This search looks for the share of Se replaced by S that brings the electronic permittivity of Ga2TeSe2 (I4_1md) to 5.8 (tolerance 0.1). Calculations use r2SCAN in the unnamed code. The available settings are limited to 0, 25, 50, 75 and 100 %, and the answer must be sought among these.

First run at 0 %: 6.3. Since the first run already used an extreme setting and its value was too high, the search can only move one way. 50 % is next and gives 6.1. The last step helped but didn't reach the target. Next, 75 %, with 6.0. That moved toward the target but fell short, so a run further on at 100 % gives 5.8. This falls within the tolerance of the target, and the search ends after four runs.